This section looks for a volume per atom of 22.71 Å³, within 0.80 Å³, among 10 crystals of three elements. We compute the volume per atom of each candidate separately, with PBE in the unnamed plane-wave code. The table below gives the known mean atomic mass of each candidate.

| candidate | structure | mean atomic mass (u) |
|---|---|---|
| Al3GaO6 | Cm | 25 |
| Sn2Pb3Se5 | R-3m | 125 |
| AgPdCl3 | P6_3/mmc | 64 |
| MgZr2H6 | P-3m1 | 24 |
| Zn2SiN | P4/mmm | 43 |
| La2ZrO3 | Cmmm | 70 |
| Al5InAs6 | P31m | 58 |
| LaAl3N2 | P3m1 | 41 |
| ZnBe2O3 | P3m1 | 22 |
| SiGe2C2 | P4/mmm | 39 |

Among crystals of three elements, earlier results link a higher mean atomic mass to a larger volume per atom in most cases. This guides the search.

The first candidate is MgZr2H6. Its volume per atom comes out at 8.93 Å³.

The value falls short of the target. A higher mean atomic mass is called for. La2ZrO3 has 70 u and gives 32.59 Å³.

The last two results define a straight line. It meets the target at a mean atomic mass of about 51 u. Al5InAs6, at 58 u, is nearest among those left. It yields 24.36 Å³.

The result is too high. We turn to a lower mean atomic mass and choose Zn2SiN (43 u). It yields 23.01 Å³.

This meets the target of 22.71 Å³, so the search ends here.